# CdO (zinc blende): adjusting thickness of a film with (110) faces to reach a set band gap

The band gap of CdO (zinc blende) should come to 1.772 eV, within 0.030 eV. The thickness of a film with (110) faces that achieves this is sought with HSE06 in VASP 6.6.1. These calculations used structures already relaxed with PBEsol. The available settings are 3.6, 5.4, 7.2 and 9 Å, and nothing in between can be run.

A first calculation at 9 Å returns 1.611 eV.

Run one took an extreme setting and fell short. Settings on one side are all that is left. Trying 5.4 Å gives 1.945 eV.

Results at 5.4 Å and 9 Å bracket the target. The next run is at 7.2 Å, in between, giving 1.755 eV.

This lies within the tolerance. Done in three runs.